Search over pressure for a chosen lattice parameter c of LaLuAl2O6 (P4/mmm)

Question: at which pressure does the lattice parameter c of LaLuAl2O6 (P4/mmm) reach 7.3653 Å, within 0.0060 Å? Answered with PET-OMAD-S calculations in UPET 0.3.1. The available settings are 0, 2.5, 5, 7.5 and 10 GPa, and no runs can be made at other values.

Initial setting 2.5 GPa gives 7.4228 Å.

The value so far is too high. Since pressure usually shortens the lattice parameters, the next setting is 5 GPa, which gives 7.3921 Å.

A straight line through the last two runs reaches the target at about 7.2 GPa. Nearest available setting: 7.5 GPa, giving 7.3658 Å.

That is near enough to 7.3653 Å, so the search ends after three runs.